Search of crystals of three elements for a specified value of mean nearest-neighbour distance

The aim is to identify which of 13 crystals of three elements has a mean nearest-neighbour distance of 2.054 Å, within 0.020 Å. The mean nearest-neighbour distance is calculated for one candidate at a time, using PET-OMat-S in UPET 0.3.1.

The table below gives the known mean atomic mass of every candidate.

| candidate | structure | mean atomic mass (u) |
|---|---|---|
| Ta3Cr3N4 | P4mm | 75.5 |
| CaZn2N2 | P2/m | 39.8 |
| Co3Ni2Pt3 | Pmm2 | 109.9 |
| HfTiS4 | I-4m2 | 59.1 |
| Co3SiGe | Cmcm | 55.5 |
| HfRu2N3 | P-3m1 | 70.4 |
| Al3Ga5C6 | Pm | 35.8 |
| Ir2SiGe | P2_1/m | 121.3 |
| Fe2NiPt | P2/m | 91.4 |
| Ti2InC | P6_3/mmc | 55.6 |
| Rb2TiCl6 | Fm-3m | 47.9 |
| Co2RuSi6 | P-3m1 | 43.0 |
| Au6TeC | P-6m2 | 165.2 |

Previous calculations on crystals of three elements show a tendency for the mean nearest-neighbour distance to be larger when the mean atomic mass is higher. This tendency informs the choice of the next candidate. The first candidate is Ir2SiGe, whose mean nearest-neighbour distance comes out as 2.447 Å. The target has been exceeded, which calls for a lower mean atomic mass. The next candidate is Co3SiGe, with 55.5 u, and the result is 2.316 Å. As the result is too high, a candidate with a lower mean atomic mass is taken next. For Al3Ga5C6 (35.8 u), the calculation gives 2.001 Å. A straight line through the last two results places the target at a mean atomic mass of about 39.1 u. Of the remaining candidates, CaZn2N2 comes closest, at 39.8 u, and gives 2.067 Å. This is the crystal that was sought, and the search concludes here.